# Searching crystals of space group Pmm2 that contain phosphorus for a chosen formation energy

Among 12 crystals of space group Pmm2 that contain phosphorus, we look for a formation energy of −0.2577 eV/atom with a tolerance of 0.0100 eV/atom. The formation energy of each candidate is calculated with PET-OMat-S in UPET 0.3.1, one at a time. We already know the mean atomic mass of each candidate. These values are listed here.

| candidate | mean atomic mass (u) |
|---|---|
| Ga5InP6 | 54.1 |
| Al3GaAsP3 | 39.8 |
| CoNiAsP | 55.9 |
| AlGaInP3 | 50.7 |
| Na4Mn4As3P | 47.3 |
| GaInAsP | 72.6 |
| Al4As3P | 45.5 |
| Na4Cr4As3P | 46.3 |
| Ga3SbAsP | 72.8 |
| Al5InAs4P2 | 50.9 |
| In3SbP2 | 88.0 |
| CaCdPCl | 54.7 |

For crystals of space group Pmm2 that contain phosphorus, earlier results give a useful rule: when the mean atomic mass is higher, the formation energy is mostly higher too. The choice below follows this rule.

We start with In3SbP2, which gives −0.1537 eV/atom.

Too high. Following the rule of thumb, we pick Ga3SbAsP, with a lower mean atomic mass of 72.8 u. The result is −0.2509 eV/atom.

This matches the target of −0.2577 eV/atom within the tolerance, so this crystal is the one we are looking for.